Searching crystals of four elements for the desired maximum zone-centre phonon frequency without LO shift

Among 13 crystals of four elements, the one with a maximum zone-centre phonon frequency without LO shift of 982 cm⁻¹, within 30 cm⁻¹, was sought by calculating one candidate after another with PBEsol in VASP. Earlier calculations give the mean nearest-neighbour distance of every candidate, and these values are collected in the following table.

```
candidate	structure	mean nearest-neighbour distance (Å)
HfTiSi2O8	I-4m2	1.70
ZrTiGe2O6	Fm-3m	2.11
Ga4SbAs2P	P-42m	2.44
ZrTiCo2Sb2	P-4m2	2.56
SiGeN2O	Cm	1.71
Mg2Zn3Se2S3	R3m	2.38
Al3CuP2S2	P-4m2	2.31
NiRuSiGe	P4mm	2.48
Li4BN2Cl	P4/mmm	1.87
Zn3HgTe2Se2	Pmm2	2.54
CsNaNb2O6	P4/mmm	2.17
Ba2SrWO6	R-3	2.13
TiRuSb2O6	C2/m	1.99
```

Earlier results for crystals of four elements show that those with a larger mean nearest-neighbour distance mostly have a lower maximum zone-centre phonon frequency without LO shift, and this guided the choice of candidates.

ZrTiCo2Sb2 is taken first, and its maximum zone-centre phonon frequency without LO shift comes to 267 cm⁻¹. Being too low, the result leads to TiRuSb2O6, a candidate with a smaller mean nearest-neighbour distance of 1.99 Å. Its calculation gives 741 cm⁻¹. Drawing a straight line through the last two points gives a mean nearest-neighbour distance of roughly 1.70 Å for the target, and the nearest remaining candidate, HfTiSi2O8 (1.70 Å), yields 1055 cm⁻¹. The two most recent results, joined by a straight line, point to a mean nearest-neighbour distance near 1.77 Å, and SiGeN2O, with 1.71 Å the closest of those left, gives 979 cm⁻¹. The search closes with SiGeN2O, whose value of 979 cm⁻¹ meets the target of 982 cm⁻¹, after four runs.